Finding the pressure that gives Hf2TiO6 (P-3m1) a chosen density

Using r2SCAN in the unnamed code, we look for the pressure that brings the density of Hf2TiO6 (P-3m1) to 9.60 g/cm³, within 0.03 g/cm³. The set of possible runs is fixed: 0, 5, 10, 15 and 20 GPa.

A first calculation at 0 GPa yields 9.00 g/cm³.

As pressure raises the density, and the result so far is too low, 10 GPa is tried next. It yields 9.32 g/cm³.

The linear estimate based on the last two results is about 18.7 GPa, so the next run is at 20 GPa, the nearest available setting. It gives 9.61 g/cm³.

That is close enough to the target of 9.60 g/cm³, and the search stops after three runs.